Matching a target longitudinal speed of sound among crystals of space group R-3m

The target was a longitudinal speed of sound of 3.88 km/s, within 0.20 km/s, among 11 crystals of space group R-3m. Each candidate was calculated separately with PBEsol in VASP.

The following table gives the volume per atom of the candidates, as found in earlier calculations.

| candidate | volume per atom (Å³) |
|---|---|
| Hf2Ni3S2 | 14.1 |
| Li3In2 | 18.4 |
| Cs2BrCl | 43.8 |
| TiSiN2 | 8.4 |
| ZrVN2 | 10.1 |
| Ta2Al3Pt | 15.3 |
| ZrTaSi2 | 17.8 |
| Al3GaH12 | 11.6 |
| AuIrSe2 | 21.9 |
| Mg2ZnCdSe4 | 20.4 |
| NaScS2 | 19.7 |

The choice of candidates followed earlier results for crystals of space group R-3m, in which a larger volume per atom mostly came with a lower longitudinal speed of sound.

The search started with ZrVN2, for which the result was 8.54 km/s. A result that high called for a larger volume per atom. The next candidate, AuIrSe2, with a volume per atom of 21.9 Å³, gave 3.77 km/s. This was the crystal that had been looked for, and the search ended.